At which biaxial strain in the (001) plane does the band gap of Mg5ZnO6 (C2/m) reach 3.81 eV, within 0.02 eV? Calculations with PBEsol+D3 in SIESTA answer this. Calculations can be done at -3, -2, -1 and 0 % and at no other setting.

A first calculation at -2 % yields 3.86 eV.

With the value too high and the direction unknown after one run, the next run is at -1 %. It yields 3.75 eV.

No available setting meets the target. The target of 3.81 eV falls between the results of the neighbours -2 % and -1 %, neither of which is close enough, and the nearer one is -2 % at 3.86 eV. Linear interpolation places the target at about -1.5 %.